The target is a minimum direct gap of 1.262 eV for AlGa5As2P4 (Cm), with a tolerance of 0.008 eV, and the setting to be varied is the biaxial strain in the (100) plane. The calculations are done with PBEsol in ABINIT 10.8.3. For this question, the available settings are -4.5, -3, -1.5 and 0 %. Runs at any setting in between cannot be made.

The first calculation, at 0 %, gives 1.306 eV.

The search began at one of the two extreme settings, and the value obtained there was too high. This leaves only the settings on a single side as options, and -1.5 % was run next. It gave 1.305 eV.

The change was in the right direction, though too small, and the setting is therefore taken further, to -3 %. The result is 1.258 eV.

With this result the target of 1.262 eV is met within the tolerance, and the search ends.

Each of the runs mentioned above is listed in the table that follows, in the order of calculation.

| strain (%) | minimum direct gap (eV) |
|---|---|
| 0 | 1.306 |
| -1.5 | 1.305 |
| -3 | 1.258 |